The task is to find, among 10 crystals that contain silicon, a crystal with a maximum zone-centre phonon frequency without LO shift of 280.77 cm⁻¹ within 10.00 cm⁻¹. We calculate one candidate after another with PET-OMAD-S, using UPET.

The following table shows the volume per atom of the candidates, which earlier calculations provide.

```
candidate	structure	volume per atom (Å³)
Ru4Si3Pb	R3	14.410
SiGe2Sn	P3m1	24.722
InSiB	P6_3/mmc	17.067
ZrNb2Si2N5	R3m	9.840
LiInSi	half-Heusler	19.920
ZrTi2VSi4	Pmm2	14.973
Ru2MoSi4Ge2	Cm	13.986
NbV3SiC3	Immm	10.818
W3Si4	I4/mmm	13.679
HfTi2NbSi4	Pmmm	15.301
```

Earlier results show a trend for crystals that contain silicon. When their volume per atom is larger, their maximum zone-centre phonon frequency without LO shift is mostly lower, so I let this guide the choice.

1. Our first calculation treats ZrTi2VSi4 and gives a maximum zone-centre phonon frequency without LO shift of 418.48 cm⁻¹.
2. Since the last value is too high, the next candidate is LiInSi, with a larger volume per atom of 19.920 Å³. We obtain 285.76 cm⁻¹.

This matches 280.77 cm⁻¹ within the tolerance, so the search ends here after two runs.